### GaN (wurtzite): strain along [1-100] under uniaxial stress required for a target volume per atom

At what strain along [1-100] under uniaxial stress does the volume per atom of GaN (wurtzite) come to 11.83 Å³, within 0.01 Å³? This is settled by calculations with PBE in VASP. No settings other than -1, 0, +1 and +2 % were accessible to the calculations.

The search starts at 0 %, which gives 11.77 Å³. It is known that stretching a crystal usually gives it more volume. As the current value is too low, the next run uses +2 % and gives 11.89 Å³. A straight line through the last two runs reaches the target at about +1.0 %. The nearest available setting, +1 %, gives 11.83 Å³. The search thus ends after three runs, the target of 11.83 Å³ being met within the tolerance.